# Matching a target Fermi velocity within crystals that contain palladium

Search among 9 crystals that contain palladium for a Fermi velocity of 8.568 ×10⁵ m/s within 0.070 ×10⁵ m/s, calculating one candidate at a time with rev-vdW-DF2 in Quantum ESPRESSO 7.5. Candidates and their known mean atomic mass:

```
candidate	structure	mean atomic mass (u)
PdSe2	CdI2 type	88
PdPb2	I4/mmm	174
PdBr2	R-3m	89
PdTe	R-3m	117
PdTeSe	P3m1	104
PdBi2	I4/mmm	175
PdPtTe2	R3m	139
PdPtSe2	R3m	115
PdPtS2	R3m	91
```

Among crystals that contain palladium, a higher mean atomic mass has mostly gone with a higher Fermi velocity in earlier results. The choice follows this.

PdTeSe first: 5.786 ×10⁵ m/s.

The result is too low, so PdPb2 follows, its mean atomic mass higher at 174 u. Result 7.481 ×10⁵ m/s.

That is too low, so the next candidate has a higher mean atomic mass: PdBi2, with 175 u. It gives 8.593 ×10⁵ m/s.

That meets the target. The search ends with this crystal after three runs.